### The share of O replaced by Se at which GeSnO4 (single layer) reaches the wanted mean nearest-neighbour distance

The aim was a mean nearest-neighbour distance of 2.511 Å for GeSnO4 (single layer), within 0.030 Å, by adjusting the share of O replaced by Se. All runs were PBEsol calculations in VASP. Bear in mind that the only settings available for runs are 0, 25, 62.5, 87.5 and 100 %.

At 25 %, the starting point, the result was 2.069 Å.

That is below the target. To see which way the value moves, a second run was needed, and at 62.5 % it gave 2.252 Å.

The change was in the right direction, only too small. The next run, further on at 87.5 %, gave 2.421 Å.

Since the value moved towards the target without reaching it, I carried on in the same direction to 100 %, which gave 2.593 Å.

So the search ends without a match. The target, 2.511 Å, falls between the results for the neighbouring settings 87.5 % and 100 %, and neither is within the tolerance. The closest result is 2.593 Å, for 100 %. On a straight line between the two, the target would be met at about 94 %.